We searched 10 crystals of space group P4mm that contain oxygen for one with an elastic constant C13 of 59.8 GPa, to within 0.9 GPa. Candidates were calculated one after the other with SevenNet-0 in SevenNet 0.13.0. The following table lists the formation energy of each candidate, taken from earlier calculations.

```
candidate     formation energy (eV/atom)
Sr2TiPbO6                        -2.4113
Li2Pt4BiAsO8                     -0.9771
LiSnO3                           -1.3168
SrYCuAgO5                        -1.7107
LaAg2BiSe2O2                     -1.3341
Sr2ZrHfO6                        -3.3122
Sr2ZrPbO6                        -2.4460
Sr2ZrSnO6                        -2.7315
Ba2TiPbO6                        -2.4299
ZrTi2Pb3O9                       -2.3782
```

The choice is guided by earlier results for crystals of space group P4mm that contain oxygen: those with a higher formation energy mostly have a lower elastic constant C13. For the first candidate, ZrTi2Pb3O9, the calculation yields an elastic constant C13 of 53.6 GPa. Too low a value calls for a lower formation energy. The next candidate is Sr2ZrSnO6, at -2.7315 eV/atom, and it gives 73.8 GPa. From the last two results, a straight line suggests a formation energy of about -2.4866 eV/atom. The nearest candidate still available is Sr2ZrPbO6, with -2.4460 eV/atom, and its result is 70.4 GPa. This is too high, so the next candidate should have a higher formation energy. We chose Sr2TiPbO6, with a formation energy of -2.4113 eV/atom, which gives 60.0 GPa. This crystal therefore meets the requirement, and no further candidates need to be calculated.